For 14 crystals of three elements, a net spin moment per atom outside the frozen 4f shells of 0.527 μB is sought, within 0.090 μB. One candidate at a time is calculated, using PBE+U in VASP 6.6.1.

Earlier calculations give the following values of volume per atom for the candidates.

```
candidate  structure  volume per atom (Å³)
Tb2Mn2O7       Fd-3m                 11.56
SmFeO3          Pnma                 11.96
Pr2EuSe4       I-42d                 26.72
Nd3Eu2Bi3   P6_3/mcm                 33.67
Tm2V2O7        Fd-3m                 11.46
Eu5Dy5Ge6       Amm2                 28.16
Nd4Eu3Hg3     P6_3mc                 34.38
Eu2Tb3In3   P6_3/mcm                 31.15
GdDyPt          Pnma                 25.73
EuTb2Pd3        Pnma                 23.85
Nd3FeO6       Cmc2_1                 15.26
EuHoGa6     P6_3/mmc                 20.31
Pr4Eu3Ir3     P6_3mc                 30.64
PrVO3           Pnma                 12.47
```

It has been found for crystals of three elements that, where the volume per atom is larger, the net spin moment per atom outside the frozen 4f shells is mostly larger as well. This guides the search.

1. The first candidate is Pr4Eu3Ir3. Its net spin moment per atom outside the frozen 4f shells comes out as 2.172 μB.
2. This is too high. So a crystal with a smaller volume per atom is taken next: Nd3FeO6, with 15.26 Å³. It gives 0.500 μB.

The crystal sought has therefore been found.